Target: an effective electron mass of 0.412 mₑ, within 0.010 mₑ. Candidates: 10 sheets that contain zirconium. I calculate them one by one with r2SCAN+D3(BJ), in GPAW. Earlier calculations give the minimum direct gap of each candidate:

| candidate | form | minimum direct gap (eV) |
|---|---|---|
| Zr2HfSe6 | 2 layers | 1.5 |
| ZrHfTiS6 | 2 layers | 1.4 |
| ZrMo2O8 | single layer | 3.8 |
| ZrS2 | 2 layers | 2.0 |
| ZrSn3Se8 | single layer | 0.6 |
| ZrSeS | 2 layers | 1.5 |
| ZrSn2S6 | 2 layers | 1.7 |
| Zr2PtSnS8 | single layer | 1.3 |
| ZrHf3Se3S5 | single layer | 1.2 |
| ZrHfSn2S8 | 2 layers | 1.8 |

My choice follows earlier results for sheets that contain zirconium, in which the effective electron mass is mostly larger where the minimum direct gap is larger. First candidate: ZrHfTiS6. Result: 0.594 mₑ. That is above the target. Next is ZrSn3Se8, with a smaller minimum direct gap of 0.6 eV. Result: 0.313 mₑ. A straight line through the last two results puts the target at a minimum direct gap of about 0.9 eV. Of those left, ZrHf3Se3S5 comes nearest, at 1.2 eV. It gives 0.386 mₑ. A linear estimate gives a minimum direct gap of about 1.4 eV. Among the remaining candidates, Zr2PtSnS8 is closest with 1.3 eV. It gives 0.412 mₑ. This is the crystal I was looking for.